# Finding the share of Nb replaced by Ta that gives NbP (I4_1md) the volume per atom I want

The aim is to locate the share of Nb replaced by Ta for which the volume per atom of NbP (I4_1md) comes to 15.667 Å³ within 0.006 Å³, using PBEsol in CP2K. We can run the calculation at 0, 25, 50, 75 and 100 % and at no other setting.

The first run, at 25 %, gives 15.638 Å³. This falls short of the target, but one point alone does not tell the direction, so the next run is at 0 %. It gives 15.664 Å³. This is close enough to the target of 15.667 Å³, and the search ends after two runs.